The band gap of SrSnO3 (I4/mcm) is to reach 1.49 eV within 0.05 eV. The biaxial strain in the (001) plane needed is found by calculations with N12 in VASP. Only the settings -3, -1.5, 0, +1.5 and +3 % are available for runs.

At 0 %: 1.99 eV. The value is too high, and the direction is not yet known. A second run at −3 % gives 2.51 eV. A straight line through the last two results points to about +2.9 %. The nearest setting, +3 %, gives 1.50 eV. That matches 1.49 eV within tolerance, and the search stops here, after three runs.